## A crystal with the target volume per atom among crystals of three elements

This entry records a search among 13 crystals of three elements for a volume per atom of 19.6 Å³, within 0.7 Å³. I run MACE-MPA-0+D3(BJ) in MACE for one candidate at a time.

For each candidate the table gives the known mean atomic mass.

```
candidate     structure  mean atomic mass (u)
MgZn5O6            P3m1                    37
In8Se7S              Cm                    94
In4As3P            Pmm2                    89
Mo2TeSe3           Pmm2                    93
Si2GeN4              Pm                    26
GaIn2P3            P3m1                    65
CaCu2O2        I4_1/amd                    40
TiNiGe     half-Heusler                    60
Sb2Te2Se            P-1                   116
Al3AsP2            P3m1                    36
NdIO             P4/nmm                    96
TaSbO5             Amm2                    55
YScO3            Pmn2_1                    36
```

The choice is guided by earlier results for crystals of three elements, where a higher mean atomic mass has mostly come with a larger volume per atom.

1. My first calculation is for MgZn5O6. The result is 12.1 Å³.
2. To bring the value up I go to a higher mean atomic mass: GaIn2P3 at 65 u gives 24.1 Å³.
3. Going by a straight line through the last two results, the target lies near a mean atomic mass of 54 u. The closest remaining candidate is TaSbO5, at 55 u, which gives 14.1 Å³.
4. The last two results define a straight line that reaches the target at a mean atomic mass of about 60 u. Of the candidates not yet calculated, TiNiGe (60 u) is closest, and its result is 14.6 Å³.

The search did not reach 19.6 Å³. Based on what I have computed and on the rule behind the search, the mean atomic mass should be somewhere between 60 u and 65 u. None of the untested candidates lies in that range. My closest result is 24.1 Å³, which I obtained for GaIn2P3.